Finding the strain along a shortest lattice vector under uniaxial stress at which ZrHfSe4 (single layer) reaches a target minimum direct gap

At which strain along a shortest lattice vector under uniaxial stress does the minimum direct gap of ZrHfSe4 (single layer) come to 0.35 eV, within 0.01 eV? This was determined from LDA calculations in VASP. Prior to these calculations, all structures were relaxed with PBEsol. Within this study, runs can be made at -1.5, 0, +1.5 and +3 % and at no other setting.

The first run, at -1.5 %, gives 0.18 eV. 0 % was tried next, because the first run, made at the end of the range of settings, gave a value that was too low and left candidates on one side only. It gave 0.31 eV.

That step was correct in direction but too short. At +3 %, further on, the result is 0.38 eV. From a straight line through the two most recent points, the target lies at roughly +1.7 %. At +1.5 %, the closest setting available, we obtain 0.35 eV. This lies within the tolerance, and the search for 0.35 eV ended after four runs.